Searching crystals that contain sulfur for a target band gap

Which of these 8 crystals that contain sulfur has a band gap of 3.4 eV, within 0.1 eV? I calculate the band gap one candidate at a time, with HSE06@PBE in GPAW. All structures had been relaxed with PBE first. Each candidate with its known mean atomic mass:

```
candidate         mean atomic mass (u)
GeSnS2 (Cm)                         64
Cd3HgSe2S2 (Pm)                     95
Be4SeS3 (P-43m)                     26
Zn4TeSe2S (Aem2)                    72
ZrSeS (R3m)                         67
HfTl2As2S6 (P-3)                    84
Zr3HfS8 (P-43m)                     59
Ca2SnS4 (Ama2)                      47
```

My choice follows earlier results for crystals that contain sulfur, in which the band gap is mostly smaller where the mean atomic mass is higher. I start with Zr3HfS8. Its band gap comes out at 2.1 eV. That is below the target. Next is Be4SeS3, with a lower mean atomic mass of 26 u. Result: 3.6 eV. The result is above the target, so the next pick has a higher mean atomic mass. That is Ca2SnS4, with 47 u, and it gives 3.4 eV. That matches 3.4 eV, so the search ends here.